We want the strain along [0001] under uniaxial stress that brings the volume per atom of ZrMoS4 (P-6m2) to 19.257 Å³, to within 0.030 Å³. Calculations with PBE+D3(BJ) in VASP 6.6.1 are used to find it. The workflow can run calculations only at -1.6, -0.8, 0, +0.8 and +1.6 %.

Our first setting is −1.6 %. The result is 19.029 Å³. The current value is too low. Since stretching a crystal usually gives it more volume, the next setting has to lie on the side that corrects this, which is 0 %. It gives 19.308 Å³.

The target is bracketed by the runs at −1.6 % and 0 %. A run at −0.8 %, in between, gives 19.168 Å³. No available setting meets the tolerance. The neighbouring settings −0.8 % and 0 % bracket the target of 19.257 Å³, yet both miss it. Of these, 0 % comes closest with 19.308 Å³. Interpolating linearly between their results puts the target at about −0.29 %.

The runs from this workflow are gathered in the table below, in the order of execution.

| strain (%) | volume per atom (Å³) |
|---|---|
| −1.6 | 19.029 |
| 0 | 19.308 |
| −0.8 | 19.168 |